For AlFeCo2 (Heusler), the strain along [111] under uniaxial stress is varied until the uniaxial stress equals 3.931 GPa within 0.500 GPa. Each run is an HSE06 calculation in the unnamed plane-wave code. The accessible settings are limited to -1.5, -0.75, +0.75 and +1.5 %.

Run 1 at +0.75 %: 1.782 GPa. More stretching needs more tensile stress. With the value too low, this points to +1.5 % as the next setting. Result: 4.126 GPa. The result meets the target of 3.931 GPa within tolerance. The search ends after two runs. By interpolation between the runs, exactly 3.931 GPa corresponds to about +1.438 %.